Search among crystals of space group C2/m for a given formation energy

Problem: which of 10 crystals of space group C2/m has a formation energy of -0.5364 eV/atom, within 0.1000 eV/atom? The formation energy is calculated with r2SCAN+rVV10 in the unnamed code, one candidate at a time. For each candidate, the volume per atom is already available from previous calculations:

| candidate | volume per atom (Å³) |
|---|---|
| TaIr5 | 14.560 |
| Bi4Te3S3 | 31.429 |
| Zr8C3N5 | 12.373 |
| SnBiSbTe4 | 33.360 |
| Mg4Cd3O7 | 10.979 |
| Al2O3 | 9.327 |
| Sr2Sb2S3O2 | 21.569 |
| Mg4ZrHfO8 | 11.678 |
| Sb4Te3S3 | 29.303 |
| As4Te3S3 | 24.945 |

In earlier results for crystals of space group C2/m, the volume per atom and the formation energy mostly rise together: a larger volume per atom, a higher formation energy. This trend guides the search among the candidates. We start with Mg4Cd3O7. The result is -2.1997 eV/atom. Too low, so a larger volume per atom is chosen: As4Te3S3, at 24.945 Å³. Result: -0.0104 eV/atom. A straight line through the last two results puts the target at a volume per atom of about 21.590 Å³. Of the remaining candidates, Sr2Sb2S3O2 comes nearest (21.569 Å³). It gives -1.7834 eV/atom. After three runs, the search stops here. The rule and the results so far place the volume per atom of the wanted crystal between 21.569 Å³ and 24.945 Å³. No untried candidate has a volume per atom in that range. The closest value came from As4Te3S3, with -0.0104 eV/atom.